I want the volume per atom of Li8HfO6 (R-3) to come to 9.06 Å³, within 0.03 Å³, and I search for the biaxial strain in the (0001) plane that achieves this with MACE-MPA-0+D3(BJ) calculations in MACE 0.3.16. You can choose among -1.5, 0, +1.5 and +3 %, since these are the settings at which runs can be done.

My first run, at 0 %, gives 8.72 Å³. The value so far is too low. Since stretching a crystal usually gives it more volume, I know which side to search on, and I try +1.5 % next. It gives 8.90 Å³.

The linear estimate from the last two runs is about +2.8 %. I use +3 %, the nearest available setting, which gives 9.08 Å³. This is within the tolerance of the target, so I stop here after three runs.